The aim was to identify, among 10 crystals of space group R-3m that contain germanium, a crystal whose mean nearest-neighbour distance is 2.518 Å to within 0.030 Å, with each candidate calculated in turn by PBE in GPAW. The table below gives the known mean atomic mass for all candidates.

```
candidate   mean atomic mass (u)
Ge2TeSe                       88
BaGeF6                        40
CaLi4CdGe2                    41
HfNbGe2                      104
TiVGe2                        61
SiGe3Sn2N8                    43
SiGe                          50
GeC                           42
TiNbGe2                       72
TiTaGe2                       94
```

For crystals of space group R-3m that contain germanium, earlier results indicate that the mean nearest-neighbour distance is mostly larger where the mean atomic mass is higher. We use this to guide the choice.

A first calculation for Ge2TeSe gives 2.883 Å. As the result is too high, TiVGe2 was taken next because of its lower mean atomic mass, 61 u, and it gives 2.536 Å. Since this lies within the tolerance, this crystal is the one that was looked for, and two runs were needed in all.